Tuning C (R-3m) to a target mean nearest-neighbour distance by way of the biaxial strain in the (0001) plane

Target: a mean nearest-neighbour distance of 1.4535 Å for C (R-3m), within 0.0030 Å, to be reached by adjusting the biaxial strain in the (0001) plane. Runs use GFN1-xTB in tblite 0.8.0. Runs are possible only at -2.4, -1.2, 0, +1.2 and +2.4 %.

Starting at 0 %: 1.4189 Å. Stretching a crystal usually moves its atoms apart. With the current value too low, that points to +2.4 %, which gives 1.4530 Å. Close enough to 1.4535 Å, and the search stops here.